**A search over crystals of space group P6_3/mmc for a set density**

We have 10 crystals of space group P6_3/mmc. We look for one with a density of 6.101 g/cm³, within 0.200 g/cm³. Each candidate is calculated separately with PET-OMat-S, using UPET. The table lists the known mean atomic mass of each candidate.

| candidate | mean atomic mass (u) |
|---|---|
| Ni2Sn | 78.70 |
| ScCrC2 | 30.24 |
| LiIn3 | 87.85 |
| ScTe | 86.28 |
| Nb2BP | 56.90 |
| CsCuCl3 | 60.56 |
| SrMnO3 | 38.11 |
| Hf3Ta2Si | 154.24 |
| Al3Rh | 45.96 |
| Fe3GeC2 | 44.03 |

Among crystals of space group P6_3/mmc, a higher mean atomic mass mostly goes with a higher density. This is known from earlier results, and it guides our choice.

The search begins with CsCuCl3, which gives 3.598 g/cm³.

We are too low. A crystal with a higher mean atomic mass should help. LiIn3 has 87.85 u and gives 6.021 g/cm³.

So this is the crystal we wanted. The search took two runs.